**Exercise: setting the density of CdS (zinc blende) by changing the pressure**

We want to know at which pressure the density of CdS (zinc blende) comes to 4.784 g/cm³, allowing 0.008 g/cm³ either way. PET-MAD-S 1.6 calculations in UPET will tell us. The settings you can choose from are 0, 0.5, 1 and 2 GPa, and nothing in between can be run.

The first run, at 0 GPa, gives 4.728 g/cm³. So far the value is too low. Since pressure raises the density, the next run uses 1 GPa, which gives 4.805 g/cm³. A linear estimate based on the last two runs points to about 0.73 GPa. We take the nearest available setting, 0.5 GPa, which gives 4.767 g/cm³. None of the available settings works. The results for the neighbouring settings 0.5 GPa and 1 GPa lie on either side of 4.784 g/cm³, each outside the tolerance. The best we can offer is 0.5 GPa, at 4.767 g/cm³. A straight line between the two results gives about 0.72 GPa for the target.